### A screen of crystals that contain yttrium by maximum zone-centre phonon frequency without LO shift

The search covers 11 crystals that contain yttrium, looking for a maximum zone-centre phonon frequency without LO shift of 226 cm⁻¹ with a tolerance of 20 cm⁻¹. Each candidate is calculated separately with LDA in the unnamed plane-wave code.

Earlier calculations provide the mean nearest-neighbour distance of all candidates, as summarized below.

```json
[
  {"candidate": "Y2O3", "structure": "R-3c", "mean nearest-neighbour distance (Å)": 2.207},
  {"candidate": "Y2MnRuO6", "structure": "Fm-3m", "mean nearest-neighbour distance (Å)": 2.008},
  {"candidate": "NaYAsBr", "structure": "R3m", "mean nearest-neighbour distance (Å)": 2.841},
  {"candidate": "YSc2Ga2N5", "structure": "Imm2", "mean nearest-neighbour distance (Å)": 2.153},
  {"candidate": "Y2Se3", "structure": "P-3m1", "mean nearest-neighbour distance (Å)": 2.798},
  {"candidate": "Y2ScGaN4", "structure": "R-3m", "mean nearest-neighbour distance (Å)": 2.256},
  {"candidate": "Y2O3", "structure": "P-3m1", "mean nearest-neighbour distance (Å)": 2.239},
  {"candidate": "YPdSn", "structure": "half-Heusler", "mean nearest-neighbour distance (Å)": 2.811},
  {"candidate": "Y2ScInN4", "structure": "R-3m", "mean nearest-neighbour distance (Å)": 2.318},
  {"candidate": "Y3GaInN5", "structure": "R3m", "mean nearest-neighbour distance (Å)": 2.313},
  {"candidate": "LaYO3", "structure": "P-3m1", "mean nearest-neighbour distance (Å)": 2.313}
]
```

For crystals that contain yttrium, earlier results link a larger mean nearest-neighbour distance with a lower maximum zone-centre phonon frequency without LO shift in most cases, which indicates where to look next.

1. YSc2Ga2N5 comes first and gives 683 cm⁻¹.
2. With the result above the target, the search moves to a larger mean nearest-neighbour distance and takes YPdSn (2.811 Å), which gives 173 cm⁻¹.
3. A straight line through the last two results puts the target at a mean nearest-neighbour distance of about 2.743 Å. Of the remaining candidates, Y2Se3 comes nearest with 2.798 Å and gives 212 cm⁻¹.

The search therefore ends here, with this crystal as the one sought.